Which of 15 crystals that contain molybdenum has a density of states near the Fermi level of 0.375 states/eV per atom, to within 0.030 states/eV per atom? We calculate the density of states near the Fermi level one candidate at a time with LDA in VASP. Structure relaxation had been done separately, with PBEsol.

The known mean atomic mass of each candidate is given in the following table.

```
candidate          mean atomic mass (u)
Ti2Mo3 (C2/m)                     76.72
Hf3MoN4 (Cmmm)                    85.93
Ti3MoSi3Ge (Pmm2)                 49.55
CuMo (P4/mmm)                     79.75
ZrMo3N4 (C2/m)                    54.39
CrMoB8 (C2/m)                     23.44
RuMoGe2 (P2_1)                    85.57
TaMo (Cmmm)                      138.45
AlMoGe (P3_212)                   65.19
PdMoGe (P4/nmm)                   91.67
ZrIrMo2Si4 (Pm)                   73.46
MnMoB8 (P2/m)                     23.74
ZrMoN2 (R-3m)                     53.80
WMoSi4 (C2/m)                     65.36
ZrMoC2 (P3m1)                     52.80
```

For crystals that contain molybdenum, earlier results suggest that the mean atomic mass and the density of states near the Fermi level tend to rise together. That helps in choosing which candidate to try.

1. Our first choice is Ti2Mo3, with a result of 1.031 states/eV per atom.
2. Too high, so we pick a lower mean atomic mass. For CrMoB8, with 23.44 u, we get 0.107 states/eV per atom.
3. A straight line through the last two results puts the target at a mean atomic mass of about 38.89 u. Of the crystals left, Ti3MoSi3Ge comes nearest, at 49.55 u, and gives 0.631 states/eV per atom.
4. Linear estimation from the last two results points to a mean atomic mass of about 36.79 u. Next is MnMoB8, closest at 23.74 u, giving 0.210 states/eV per atom.

The search ends here without a match. Going by the results so far and the rule that guided the search, the crystal we want should have a mean atomic mass between 23.74 u and 49.55 u, but none of the candidates we have not yet tried falls in that range. The closest result was that of MnMoB8, at 0.210 states/eV per atom.